The thickness of a film with (11-20) faces giving a mean nearest-neighbour distance of 2.5376 Å ± 0.0010 Å for NiPt (R-3m) is sought. Runs are made with MACE-MPA-0 in MACE. The available settings are limited to 5.4, 6.8, 8.1 and 9.5 Å.

Starting at 9.5 Å, a value of 2.5633 Å is found. With the first value too high and the first setting already at the edge of the range, all remaining candidates lie on one side. The run at 6.8 Å followed, giving 2.5491 Å.

Not far enough yet. The next run is at 5.4 Å: 2.5378 Å. This is within the tolerance, and the search ends.

The table below lists each run described above, in the sequence in which it was made.

```
thickness (Å),mean nearest-neighbour distance (Å)
9.5,2.5633
6.8,2.5491
5.4,2.5378
```